Calculations with PET-OMat-S in UPET 0.3.1 were performed for one candidate at a time, to identify which of 8 crystals of space group I4/m has a density of 7.27 g/cm³ within 0.30 g/cm³.

The mean atomic mass of each candidate, known beforehand, is listed below.

| candidate | mean atomic mass (u) |
|---|---|
| Li4WO4 | 30.62 |
| Ni4W | 83.72 |
| Sr2NiReO6 | 51.61 |
| Ag4TeS5 | 71.94 |
| Cu4Pd | 72.12 |
| TiAu4 | 167.15 |
| Sr2CaReS6 | 59.39 |
| AlNi4 | 52.35 |

The choice of candidates relied on earlier results for crystals of space group I4/m, in which the density is mostly higher where the mean atomic mass is higher.

The calculation for Cu4Pd, taken first, yields 9.52 g/cm³. Too high. Moving to a lower mean atomic mass, the next candidate is Sr2NiReO6 (51.61 u), which yields 6.81 g/cm³. From a straight line through the previous two results, the target corresponds to a mean atomic mass of about 55.09 u. AlNi4, at 52.35 u, is nearest among those left. Its result is 7.79 g/cm³. The search ended without a match. From the results obtained and the selection rule, the target crystal is expected to have a mean atomic mass between 51.61 u and 52.35 u, but none of the untried candidates falls in this interval. The closest value was obtained for Sr2NiReO6, at 6.81 g/cm³.